The aim was a mean nearest-neighbour distance of 1.9138 Å for ZnO (zinc blende), within 0.0010 Å, by varying the thickness of a film with (110) faces. Calculations used Tersoff in LAMMPS. Only 4.9, 6.5, 8.2 and 9.8 Å are available as settings for the runs.

A first calculation at 8.2 Å yields 1.9288 Å. Too high. The next run, at 9.8 Å, shows which way to go: it gives 1.9355 Å.

The step was in the wrong direction. A run at 4.9 Å, on the other side, gives 1.9137 Å. The search stops here, since the result matches 1.9138 Å within the tolerance.